# The surface energy of films with (010) faces and a search for a chosen value

This search asks which of 10 films with (010) faces reaches a surface energy of 1.756 J/m², within 0.070 J/m². We use PET-MAD-S 1.6+D3(BJ) in UPET and calculate one candidate at a time.

For each candidate, the mean nearest-neighbour distance is known from previous calculations. These values are collected here.

| candidate | crystal structure | film | mean nearest-neighbour distance (Å) |
|---|---|---|---|
| ZnGeN2(010) | Pna2_1 | 16.2 Å | 1.870 |
| BaGa2As2(010) | P2_1/c | 10.1 Å | 2.567 |
| PdPtTe4(010) | P2_1/c | 13.5 Å | 2.713 |
| MgSiN2(010) | Pna2_1 | 13.0 Å | 1.792 |
| SrF2(010) | Pnma | 3.8 Å | 2.372 |
| Sc2InN3(010) | Immm | 4.5 Å | 2.206 |
| ZrHfO4(010) | P2_1/m | 6.9 Å | 1.989 |
| LaAs2(010) | P2_1/c | 6.8 Å | 2.674 |
| Cd2HgTe2Se(010) | Imm2 | 9.2 Å | 2.701 |
| Li5AlO4(010) | Pmmn | 12.8 Å | 1.817 |

Among films with (010) faces, earlier results show that the surface energy is mostly lower when the mean nearest-neighbour distance is larger. This guided which candidate we tried. The first candidate is SrF2(010), and its surface energy comes out as 0.651 J/m². That is too low. The next candidate should have a smaller mean nearest-neighbour distance, so we choose MgSiN2(010), with 1.792 Å, and obtain 2.378 J/m². The last two results define a straight line, which meets the target at a mean nearest-neighbour distance of about 2.001 Å. Of the remaining candidates, ZrHfO4(010) with 1.989 Å is nearest to this, and it gives 1.738 J/m². This crystal is therefore the one we set out to find, with 1.756 J/m² as the target, and no further candidates needed checking.